The task is to find the biaxial strain in the (001) plane at which La2CuO4 (Cmce) has a density of 7.11 g/cm³, to within 0.01 g/cm³. I use PBEsol in VASP 6.6.1 for the runs. Calculations can be run at -1, 0, +1 and +2 %, but not at values in between or beyond these.

The run at 0 % comes first and gives 7.20 g/cm³.

So far the result has been too high. Stretching a crystal usually lowers its density, which is why I chose +2 % for the next run. The result was 7.10 g/cm³. This result is close enough to the target of 7.11 g/cm³, and I end the search after two runs.